### The effective electron mass of crystals that contain molybdenum: a screening for a specified value

From a set of 16 crystals that contain molybdenum, a crystal with an effective electron mass of 0.9 mₑ, within 0.1 mₑ, is to be found. For this, PBEsol calculations in VASP 6.6.1 are carried out on one candidate after another. Values of the minimum direct gap from earlier calculations are available for all candidates and are collected below.

```
candidate    structure  minimum direct gap (eV)
MoSO6           P42_12                    0.331
CaHfMoO6          P312                    2.845
Al2MoO6          P-31m                    2.195
HfMoO5              C2                    1.950
CsMo2BiO8        P-3m1                    3.546
CaMoO4        I4_1/amd                    3.746
BaMo2Se2O11     Cmc2_1                    2.479
BeMoO4           F-43m                    4.243
Ca2ZnMoO6         I4/m                    2.173
BaMgWMoO8          I-4                    3.157
CaMoPb2O6        Fm-3m                    1.752
La2MoO6          P-31m                    1.740
MoTeO6            P4mm                    1.354
Na2TiMoO6           R3                    1.964
Li12WMoN8        P-4m2                    2.918
BaMoSe4         I4_1/a                    0.526
```

For crystals that contain molybdenum, the effective electron mass is mostly larger where the minimum direct gap is larger, according to earlier results. This relation informs the selection.

For Ca2ZnMoO6, the first candidate, the result is 2.0 mₑ.

As the value is too high, a candidate with a smaller minimum direct gap is selected, namely MoTeO6, with 1.354 eV. Its result is 0.3 mₑ.

A linear estimate through the last two points indicates a minimum direct gap of about 1.643 eV for the target. The remaining candidate nearest to this is La2MoO6, at 1.740 eV, which gives 0.8 mₑ.

This satisfies the tolerance, so the crystal is the one sought. The search required three runs in total.